### The shear strain between [110] and [001] at which Sn (I4_1/amd) attains a specified Fermi velocity

At which shear strain between [110] and [001] does the Fermi velocity of Sn (I4_1/amd) reach 13.042 ×10⁵ m/s, within 0.020 ×10⁵ m/s? This is determined here through revTPSS calculations in VASP 6.6.1. The runs were restricted to 0, +2.25, +4.5 and +6.75 %, and no other settings can be evaluated.

The search begins at 0 %, which gives 13.094 ×10⁵ m/s.

An extreme setting was used for the first run, and the resulting value exceeded the target. The remaining settings all lie on one side of it. Of these, +2.25 % came next and gave 13.030 ×10⁵ m/s. With this result inside the tolerance, the search stops.